At which biaxial strain in the (0001) plane does the density of NbW2MoS8 (P3m1) reach 6.50 g/cm³, within 0.02 g/cm³? Calculations with GFN1-xTB in tblite answer this. Runs are possible only at -0.8, 0, +0.8 and +1.6 %.

At 0 %, the first calculation gives 6.62 g/cm³. So far the value is too high. It is known that stretching a crystal usually lowers its density. This points to +0.8 % as the next setting. The result is 6.53 g/cm³.

The value moved the right way but is still short of the target. Going on to +1.6 % gives 6.44 g/cm³. The search ends without a match. Between the neighbouring settings +0.8 % and +1.6 %, the results bracket 6.50 g/cm³. Neither is close enough. The best is +0.8 %, with 6.53 g/cm³. A straight line puts the target at about +1.07 %.